### A screen of crystals that contain oxygen for a chosen band gap

The task was to find a crystal with a band gap of 1.6 eV, within 0.1 eV, among 9 crystals that contain oxygen. Calculations used EV93 in VASP 6.6.1, one crystal after another. Before these calculations, the structures were relaxed with HSE06. The mean atomic mass did not need calculating. It was known for all candidates, as follows.

| candidate | structure | mean atomic mass (u) |
|---|---|---|
| NbGaO4 | P2/c | 37.77 |
| SrO2 | Cmcm | 39.87 |
| Li2O | Pnma | 9.96 |
| In2O3 | R-3c | 55.53 |
| GeO2 | P3_121 | 34.88 |
| SnSiO4 | P6_3mc | 35.13 |
| BaMoO4 | I4_1/a | 49.55 |
| Si3SnO8 | P3m1 | 27.58 |
| SiO2 | P3_221 | 20.03 |

Earlier results for crystals that contain oxygen showed a pattern. Those with a higher mean atomic mass mostly had a smaller band gap. This guided the choice.

The first candidate was SnSiO4. Its band gap came out as 3.3 eV.

This was too high. We picked BaMoO4, with a higher mean atomic mass of 49.55 u. The result was 4.3 eV.

This time the rule of thumb failed. BaMoO4 was further from the target. So mean atomic mass was not all that counted, and we continued. Being too high, this value points to a crystal with a higher mean atomic mass. In2O3, with 55.53 u, is calculated next and gives 1.7 eV.

The crystal matched the target. We stopped here.